For TaNb7N8 (Pmm2), the task is to find the strain along [010] under uniaxial stress at which the mean nearest-neighbour distance equals 2.216 Å to within 0.002 Å. The runs below are r2SCAN calculations done in VASP 6.6.1. You may choose only among 0, +1.5, +3 and +4.5 %, since no other settings can be run.

The first run, at 0 %, gives 2.206 Å. At this point the value is too low. It is known that stretching a crystal usually moves its atoms apart, so the search moves to +1.5 %. The result there is 2.216 Å. This is within the tolerance, so the search ends after two runs.